Finding a target Young's modulus among crystals of space group P1

The search covers 11 crystals of space group P1. Target: a Young's modulus of 115.2 GPa, within 3.0 GPa. Each run is one MACE-MPA-0 calculation in MACE for one candidate.

Earlier calculations give the volume per atom of each candidate:

```
candidate       volume per atom (Å³)
Ga6In2SbAsP6                  23.637
SiGeSnO6                      15.264
MgZn3Hg2Se6                   26.482
Mg3Zn2CdO6                    12.910
Rb8SiGeO8                     21.535
GaAuGeTeSe3                   27.510
Ba3GeSnB6O16                  12.767
Li2In2SiGe3O12                12.422
Mg3ZnCd2O6                    13.709
LuGaAg2O4                     14.127
Sc2Al3InN6                    12.590
```

For crystals of space group P1, a larger volume per atom mostly means a lower Young's modulus. We use this to choose the next candidate.

1. The search begins with Ba3GeSnB6O16, which gives 77.3 GPa.
2. Since the result is too low, we choose a crystal with a smaller volume per atom. This is Li2In2SiGe3O12, at 12.422 Å³. Its result is 114.8 GPa.

This is the crystal we wanted. It took two runs.